This search runs through 10 crystals of space group I4/mmm that contain molybdenum to find a density of 10.4 g/cm³, allowing 0.2 g/cm³. Calculations with PET-MAD-S 1.6 in UPET 0.3.1 are done for one crystal at a time.

For all candidates, the mean atomic mass is known in advance. The values are as follows.

```json
[
  {"candidate": "MoN", "mean atomic mass (u)": 54.98},
  {"candidate": "Ti2Al12WMo", "mean atomic mass (u)": 43.71},
  {"candidate": "Ti2MoCN2", "mean atomic mass (u)": 38.62},
  {"candidate": "Zr2NbMo2C5", "mean atomic mass (u)": 52.73},
  {"candidate": "MoGe2", "mean atomic mass (u)": 80.40},
  {"candidate": "Ru2Mo", "mean atomic mass (u)": 99.36},
  {"candidate": "Al3Mo2", "mean atomic mass (u)": 54.57},
  {"candidate": "NbMo2", "mean atomic mass (u)": 94.94},
  {"candidate": "Nb4WMo3", "mean atomic mass (u)": 105.41},
  {"candidate": "Ti2MoN3", "mean atomic mass (u)": 38.95}
]
```

In earlier results for crystals of space group I4/mmm that contain molybdenum, the mean atomic mass and the density mostly rise together: a higher mean atomic mass comes with a higher density. The search uses this. For the first candidate, NbMo2, the calculated density is 9.6 g/cm³. A value below the target calls for a higher mean atomic mass. The choice is Nb4WMo3, whose mean atomic mass is 105.41 u, and its result is 10.4 g/cm³. The result matches the target of 10.4 g/cm³ within the tolerance. This crystal is the one looked for.